Here we look for an isotropic strain that brings the pressure of Al2O3 (corundum) to 12.52 GPa. The tolerance is 1.00 GPa. The runs use PBEsol in the unnamed code. Pick from -3, -2.25, -1.5 and -0.75 %. Those are the only settings we can run.

The first try is at -3 %, and it gives 26.54 GPa.

With the value too high, we look to what we know: compressing the lattice raises the pressure. This points to -1.5 %, which gives 12.02 GPa.

The search ends here, after two runs, since this result meets the target within the tolerance.